Which strain along [11-20] under uniaxial stress gives WMo3Te4S4 (P3m1) a mean nearest-neighbour distance of 2.5465 Å, within 0.0006 Å? To find out, we calculate the mean nearest-neighbour distance with rev-vdW-DF2 in VASP at several settings. The choice is restricted to -2.25, -1.5, -0.75 and 0 %, since these are the only settings at which a run can be made.

Starting at 0 %, we find 2.5545 Å. So far the value is too high. Physics gives a clear hint here: stretching a crystal usually moves its atoms apart. Following that hint, we move to -1.5 % and obtain 2.5466 Å. This result lies within the tolerance, which completes the search.